Searching crystals that contain mercury for a given effective electron mass

Question: which of 12 crystals that contain mercury has an effective electron mass of 0.04 mₑ, within 0.01 mₑ? The effective electron mass is calculated with r2SCAN in VASP, one candidate at a time. Each candidate's band gap, as found in earlier calculations, is given in the table.

```
candidate           band gap (eV)
Mg3Hg3SeS5 (P3m1)            0.49
CdHgPbTe2Se (Cm)             0.89
BeHgS2 (R3m)                 1.20
Zn2Cd3HgTe6 (Cm)             0.82
Zn3CdHg2S6 (P1)              1.34
MgHgS2 (R3m)                 1.13
MgCd4HgSe6 (Cm)              1.00
KHgS (C2/m)                  1.25
Mg2Hg3Te4Se (Imm2)           0.50
Zn2CdHg3Te6 (Cm)             0.42
Zn5HgTe6 (Cm)                1.30
AgHgAsTe3 (Cc)               1.00
```

The choice uses a trend from earlier results for crystals that contain mercury: where the band gap is larger, the effective electron mass is mostly larger. First candidate: MgCd4HgSe6, with 0.10 mₑ. Since the value is too high, the next candidate has a smaller band gap: Zn2Cd3HgTe6, with 0.82 eV. Result: 0.08 mₑ. Drawing a straight line through the last two results gives a band gap of about 0.46 eV. The closest remaining crystal is Mg3Hg3SeS5, at 0.49 eV, with 0.12 mₑ. Here the rule of thumb fails: Mg3Hg3SeS5 moved the result away from the target. Band gap is not the whole story. The search goes on. To lower the result, the next crystal has a smaller band gap: Zn2CdHg3Te6, 0.42 eV, giving 0.04 mₑ. This matches the target of 0.04 mₑ, so this crystal is the one sought. The search ends after four runs.